# Tuning the band gap of BaTiO3 (Amm2) by shear strain between [100] and [001]

For BaTiO3 (Amm2), we look for the shear strain between [100] and [001] that gives a band gap of 2.471 eV within 0.007 eV. The band gap is calculated with HLE17, using VASP 6.6.1. The crystal structures were relaxed beforehand with a different method, r2SCAN. The available settings are 0, +1.12, +2.25 and +3.38 %. Values between them cannot be run.

Run 1 is at +3.38 % and gives 2.501 eV. The result of the first run, made at the edge of the range of settings, was above the target. This leaves settings on one side only. Of these, +2.25 % is run next, with the result 2.472 eV. The value is close enough to the target of 2.471 eV, so no further run is needed.